This part records a search among 10 crystals that contain titanium for a minimum direct gap of 1.86 eV, within 0.09 eV. Each candidate was calculated on its own with PBE in VASP 6.6.1. Each candidate's mean nearest-neighbour distance is known from earlier calculations and is given in the following table.

\begin{tabular}{lr}
\hline
candidate & mean nearest-neighbour distance (Å) \\
\hline
Ti2SnPb3O9 (P-3m1) & 2.1141 \\
TiSi2C3 (P6\_3mc) & 1.9218 \\
BaSrTi2O6 (I4mm) & 2.0810 \\
TiZnBi2 (P3m1) & 2.7905 \\
CsLuTi2O6 (Amm2) & 1.9884 \\
HfTiO4 (Pnc2) & 1.9237 \\
ScTi2TlS6 (Pmm2) & 2.4260 \\
ZrTiSi2O8 (I-4) & 1.7361 \\
BaTiF6 (P2/m) & 2.1062 \\
KYTi2O6 (Amm2) & 2.0137 \\
\hline
\end{tabular}

Earlier results show that, among crystals that contain titanium, a larger mean nearest-neighbour distance mostly goes with a smaller minimum direct gap. This guided which candidate I tried next. First I calculated ScTi2TlS6 and got 0.73 eV. That is too low, so I moved to a crystal with a smaller mean nearest-neighbour distance: BaSrTi2O6, at 2.0810 Å. It gave 1.81 eV. That matches the target of 1.86 eV within the tolerance, which makes this crystal the one sought. The search took two runs.